### Searching among single layers for a wanted electron affinity

This section searches 11 single layers for one with an electron affinity of 4.138 eV. A deviation of 0.070 eV is allowed. Each candidate is calculated separately with PBE0@PBE in GPAW. The crystal structures had been relaxed with PBE before these calculations. We begin with known values. The following table gives the band gap of each candidate from earlier calculations.

```
candidate   band gap (eV)
BiSbTe2Se            1.69
CaBr2                7.28
BiSb5Se9             1.51
BiSb5Te9             1.58
Mo3Te2Se4            2.44
SnI2                 3.40
WMoSe4               2.68
Sn2Se3S              2.09
ZnGeCl6              4.67
ZrHfPt2Se8           2.17
BiSb5S9              1.75
```

The choice of candidate follows earlier results. For single layers, the electron affinity mostly falls as the band gap rises.

The first candidate is CaBr2. Its electron affinity comes out as 1.610 eV. Since the value is too low, the search moves to a smaller band gap. The next candidate is Mo3Te2Se4, with 2.44 eV. It gives 3.129 eV. The value lies below the target. A crystal with a smaller band gap is therefore next. This is BiSb5Se9, at 1.51 eV. The result is 4.599 eV. A straight line through the last two results puts the target at a band gap of about 1.80 eV. Of the remaining candidates, BiSb5S9 comes nearest, with 1.75 eV. It gives 4.769 eV. The rule of thumb did not work for BiSb5S9. Its result moved away from the target. Clearly, the band gap is not the only factor. The search goes on. Since the value is too high, the search moves to a larger band gap. The next candidate is ZrHfPt2Se8, with 2.17 eV. It gives 4.100 eV. The result lies within the tolerance. This crystal is the answer, found after five runs.